Calculations (DD-RSH-CAM, VASP 6.6.1) are used to find at which shear strain between [110] and [001] the minimum direct gap of SiC (zinc blende) equals 5.83 eV, to within 0.01 eV. The crystal structures had been relaxed beforehand with r2SCAN. Calculations can be carried out at 0, +0.75, +1.5 and +2.25 % and at no other settings.

A first run at 0 % gives 6.00 eV. The first run was made at an end of the available range and gave a value that was too high, so only settings on one side remain. +0.75 % was run next and gave 5.95 eV. By a straight line through the two latest results, the target lies at about +2.55 %. The run at +2.25 %, nearest to it, gives 5.83 eV. This is within the tolerance, and the search ends.

The runs are summarised in the following table, in order of execution.

```
strain (%)  minimum direct gap (eV)
0                              6.00
0.75                           5.95
2.25                           5.83
```